Which of 10 crystals that contain carbon has a volume per atom of 13.914 Å³, to within 0.100 Å³? To answer this, candidates are calculated one after another with MACE-MPA-0 in MACE.

Known values of the mean atomic mass are listed for each candidate in the table below.

| candidate | structure | mean atomic mass (u) |
|---|---|---|
| HfCrC | Pnma | 81 |
| Ta3NbC2 | P3m1 | 110 |
| TiCrCN | Pmmm | 31 |
| VWC2 | Pmm2 | 65 |
| Zr2HfC3 | I4/mmm | 66 |
| SiCO4 | P321 | 17 |
| Zr2HfCN2 | P-3m1 | 67 |
| Ti2CN | P4/mmm | 30 |
| ZrSi4SnC4 | Imm2 | 37 |
| Si6GeSn2C7 | Imm2 | 35 |

In earlier results for crystals that contain carbon, the crystals with a higher mean atomic mass mostly also have a larger volume per atom. The search makes use of this.

1. Zr2HfC3 is calculated first. Its volume per atom is 13.008 Å³.
2. Since the result is too low, the search moves to a higher mean atomic mass. The candidate HfCrC, whose mean atomic mass is 81 u, gives 13.049 Å³.
3. This is too low, so a crystal with a higher mean atomic mass is taken next. The choice is Ta3NbC2, with a mean atomic mass of 110 u, and it gives 13.868 Å³.

This crystal therefore meets the target of 13.914 Å³, and the search concludes after three runs.